**Crystals that contain oxygen: locating a crystal with a chosen elastic constant C33**

We look among 12 crystals that contain oxygen for one with an elastic constant C33 of 57.87 GPa, within 8.00 GPa. The elastic constant C33 is calculated for one candidate at a time, with SevenNet-l3i5 in SevenNet.

The volume per atom of the candidates, from earlier calculations, is listed below.

```
candidate           volume per atom (Å³)
CsNbO3 (P4mm)                     18.948
MgHfZn3O6 (R3m)                   12.270
ZnCoTeO (R3m)                     16.214
CsAg3O2 (P-3m1)                   26.170
LaYMn2O6 (P-3m1)                  13.792
InCu3O2 (R-3m)                    15.477
Sr2MnAlO6 (P4/mmm)                11.465
MgZnGeSnO6 (R3)                   11.074
Mg3AlGaO6 (R3m)                   11.150
In2TeO2 (I4/mmm)                  17.356
Li2NbBiO6 (R3)                    12.392
Ba2HfNbO6 (P4/mmm)                14.624
```

The choice follows a trend from earlier results for crystals that contain oxygen: where the volume per atom is larger, the elastic constant C33 is mostly lower.

The first candidate is Mg3AlGaO6. Its elastic constant C33 comes out at 255.01 GPa. Since the value is too high, we try CsNbO3. Its volume per atom of 18.948 Å³ is larger. The result is 60.78 GPa. It meets the target within the tolerance. The search ends after two runs.